I want to find, among 12 crystals that contain titanium, one with an effective hole mass of 1.3 mₑ within 0.1 mₑ. Each candidate is calculated separately with revTPSS in VASP.

Earlier calculations give the band gap of each candidate, as listed below.

```
candidate           structure  band gap (eV)
ZrHf2TiO8               I-42m          3.403
Ti2Pt2SiGe              P-4m2          0.941
ZrTi3O8                  Immm          2.033
TiO2                   rutile          1.901
Mg2TiSnO6              P4/mmm          1.052
TiSiO4                   Pmmm          1.291
PbTiO3       cubic perovskite          1.646
TiGe2O6                  C2/c          3.367
TiGe2SnO6              P4/mmm          1.563
Ti2PdPtSiGe             P-4m2          0.850
SrTiO3       cubic perovskite          1.909
TiO2                     Pnma          3.079
```

In earlier results for crystals that contain titanium, the effective hole mass is mostly larger when the band gap is larger. This tells me which candidate to try. First I calculate ZrTi3O8: 2.2 mₑ. To bring the value down I need a smaller band gap, so I calculate Mg2TiSnO6 (1.052 eV) and find 1.3 mₑ. This crystal meets the requirement, and the search ends.